Protocol: finding a chosen band gap within a set of crystals that contain sulfur

Which of 10 crystals that contain sulfur has a band gap of 3.38 eV, within 0.10 eV? The band gap is calculated for one candidate at a time with PBEsol in VASP 6.6.1. As a guide, the mean atomic mass of each candidate, already known, is listed in the following table.

```
candidate,mean atomic mass (u)
RuS2 (CdI2 type),55.06
MgS (zinc blende),28.18
ZnCd7S8 (P3m1),69.30
Cd4Te3S (Cm),108.06
Cu2ZnSnS4 (I-4),54.93
BeS (NiAs type),20.54
LaAgS2 (P4/nmm),77.72
PbS2 (R-3m),90.44
Mg2BeS3 (Cm),25.63
FeRuS4 (P2_1/c),47.53
```

The choice of candidates is guided by a trend seen in earlier results for crystals that contain sulfur: where the mean atomic mass is higher, the band gap is mostly smaller. We start with Cd4Te3S. Its band gap comes out as 0.37 eV. Because the last result falls short of the target, MgS is taken next for its lower mean atomic mass of 28.18 u. Its result is 3.32 eV. The deviation is within the tolerance. The crystal sought has therefore been found after two runs.